### Biaxial strain in the (0001) plane needed for a given mean nearest-neighbour distance in Y3Sc2InN6 (P3m1)

Question: at which biaxial strain in the (0001) plane does the mean nearest-neighbour distance of Y3Sc2InN6 (P3m1) reach 2.343 Å, within 0.001 Å? Calculations with PET-MAD-S 1.6 in UPET answer it. Runs are possible only at the following settings: -1, -0.5, 0, +0.5 and +1 %.

First run: -0.5 %, giving 2.345 Å. -1 % is chosen next, because the value is too high and stretching a crystal usually moves its atoms apart. It gives 2.339 Å. The target 2.343 Å lies between the results of the neighbouring settings -1 % and -0.5 %, yet both miss the tolerance. Closest: -0.5 %, giving 2.345 Å. Linear interpolation puts the target at about -0.67 %.